## Required biaxial strain in the (001) plane for a target maximum zone-centre phonon frequency without LO shift in Al2SbAs (P-4m2)

For Al2SbAs (P-4m2), which biaxial strain in the (001) plane gives a maximum zone-centre phonon frequency without LO shift of 338.0 cm⁻¹ within 0.9 cm⁻¹? Calculations with PBEsol in GPAW 26.7.0 answer this. We can run at 0, +1, +2 and +3 % and at no other setting.

The first run is at 0 %. It gives 356.2 cm⁻¹. Too high on the first run, which used an end setting. The remaining settings all lie on one side. Next: +1 %. Result: 350.1 cm⁻¹. The last two points, joined by a straight line, hit the target near +3.0 %. Next run: +3 %. Result: 337.9 cm⁻¹. This is within the tolerance. The search ends after three runs.